The search is for a crystal among 16 films with (11-20) faces that contain nitrogen whose minimum direct gap is 1.71 eV within 0.06 eV. Calculations with PBE in VASP are done for one candidate at a time. The following table lists the previously calculated mean nearest-neighbour distance of each candidate.

```
candidate	crystal structure	film	mean nearest-neighbour distance (Å)
Al5B5P2N8(11-20)	–	7 Å, P at the surface	1.6526
AlGaIn2N4(11-20)	P3m1	5.1 Å	1.9371
Ga2AsN(11-20)	R3m	3.6 Å	2.0121
AlGaB2N4(11-20)	P3m1	5.8 Å	1.5561
Al3GaPN3(11-20)	P3m1	8.3 Å	1.9294
ScInN2(11-20)	R-3m	6.6 Å	2.1337
AlBN2(11-20)	–	9 Å, N at the surface	1.5977
In2PN(11-20)	P3m1	3.9 Å	2.1772
SrMg2N2(11-20)	P-3m1	7.3 Å	2.1865
AlCuNCl(11-20)	P3m1	4.9 Å	1.9504
MgSiN2(11-20)	P3m1	7.8 Å	1.7770
TiHgN2(11-20)	P3m1	5.1 Å	1.8968
MgZrN2(11-20)	R-3m	8.0 Å	2.1503
GaAl3N4(11-20)	P3m1	4.7 Å	1.8425
B2PN(11-20)	R3m	8.7 Å	1.6374
CaZrPN(11-20)	R3m	7.1 Å	2.2514
```

Previous results on films with (11-20) faces that contain nitrogen were used as a guide. For these, a larger mean nearest-neighbour distance has mostly been accompanied by a smaller minimum direct gap.

1. For Al5B5P2N8(11-20), taken as the first candidate, 1.84 eV is obtained.
2. This is too high, so a crystal with a larger mean nearest-neighbour distance is taken next: GaAl3N4(11-20), with a mean nearest-neighbour distance of 1.8425 Å. It gives 1.74 eV.

This crystal meets the tolerance and is the one that was looked for.